This search concerns Zr2TiO6 (Immm) and its band gap. The target is 1.80 eV, with a tolerance of 0.01 eV. The setting to vary is the pressure, and the runs use LDA in VASP 6.6.1. Runs can be carried out at 0, 2.5, 5, 7.5 and 10 GPa and at no other settings.

The first run is at 0 GPa. It gives 1.76 eV. The first run was made at a setting at one end of the range, and its value was too low, so only settings on one side remain. The next run therefore uses 2.5 GPa, which gives 1.78 eV.

Drawing a straight line through the last two results gives about 5.0 GPa for the target. The nearest setting available is 5 GPa. It yields 1.80 eV. The target of 1.80 eV is met at 5 GPa, with 1.80 eV.

The table below lists all runs described above, in the order in which they were made.

| pressure (GPa) | band gap (eV) |
|---|---|
| 0 | 1.76 |
| 2.5 | 1.78 |
| 5 | 1.80 |